The task was to find the share of Se replaced by S at which the volume per atom of Li2Se (antifluorite) reached 15.07 Å³, within 0.10 Å³. This was answered with calculations using PBEsol in VASP. The available settings were 0, 25, 50, 75 and 100 %, and no runs were made at other values.

A first run was made at 0 %. It gave 17.53 Å³. The opening run sat at one end of the range of settings, and its result was too high. That left settings on one side only, and the run at 25 % that followed gave 16.89 Å³.

A linear estimate from the last two runs put the target at about 96 %, so we ran at 100 %, the closest setting available. It gave 15.06 Å³. This was within the tolerance, and the search ended there.